**Matching a target transverse speed of sound among crystals of space group P-3m1 that contain palladium**

Question: which of 11 crystals of space group P-3m1 that contain palladium reaches a transverse speed of sound of 2.635 km/s, within 0.050 km/s? Candidates are taken one by one and calculated with MACE-MPA-0 in MACE.

The volume per atom of each candidate is known from earlier calculations:

```
candidate	volume per atom (Å³)
Fe3Co2Pd	12.504
NiAu2PdSn4	21.282
PdPtTe2	22.534
Th3HfPd12	18.063
ThHf3Pd12	16.828
FeNi4Pd	12.067
Ni5Pd	11.815
CuPdSn2	20.084
AlPd2Si2	15.639
FeCoPd	13.034
CoCuPd	13.093
```

For crystals of space group P-3m1 that contain palladium, earlier results suggest that volume per atom and transverse speed of sound move in opposite directions: a larger volume per atom usually means a lower transverse speed of sound. This is how the candidates are chosen.

We start with Fe3Co2Pd. Its transverse speed of sound comes out as 2.789 km/s. The result is too high. We move to a crystal with a larger volume per atom, CoCuPd (13.093 Å³), which gives 2.627 km/s. Since this lies within the tolerance, the search ends with this crystal.